Selecting one of the crystals of space group P-4m2 by its density

Which of 10 crystals of space group P-4m2 reaches a density of 4.82 g/cm³, within 0.10 g/cm³? To answer this, I computed the density of one candidate at a time with rev-vdW-DF2 in CP2K. For all candidates the mean atomic mass is available beforehand. I list it in the following table.

| candidate | mean atomic mass (u) |
|---|---|
| Al2AsP | 39.96 |
| Ga2AsP | 61.34 |
| GeSn2C | 80.52 |
| Ba3Zr3In2C2 | 93.93 |
| HgCdTe2 | 142.05 |
| In2AsP | 83.88 |
| AlInP2 | 50.94 |
| AgInTe2 | 119.47 |
| ZrHfO4 | 55.62 |
| Zn2SeS | 60.45 |

Earlier results for crystals of space group P-4m2 show that those with a higher mean atomic mass mostly have a higher density. I used this trend to guide the choice of candidates.

My first calculation was for HgCdTe2, giving 6.46 g/cm³.

This is too high, so I turned to a crystal with a lower mean atomic mass: Ba3Zr3In2C2, whose mean atomic mass is 93.93 u. It gave 5.91 g/cm³.

The result lies above the target, which calls for a lower mean atomic mass. I took Ga2AsP, at 61.34 u, and its calculation gave 4.60 g/cm³.

That is too low. Moving to a higher mean atomic mass, I calculated GeSn2C, whose mean atomic mass is 80.52 u, and found 5.81 g/cm³.

After four runs, the search ends without a match. The results so far, together with the rule that guided the search, place the wanted crystal at a mean atomic mass between 61.34 u and 80.52 u, yet none of the untried candidates falls in that interval. The closest value I obtained was 4.60 g/cm³, for Ga2AsP.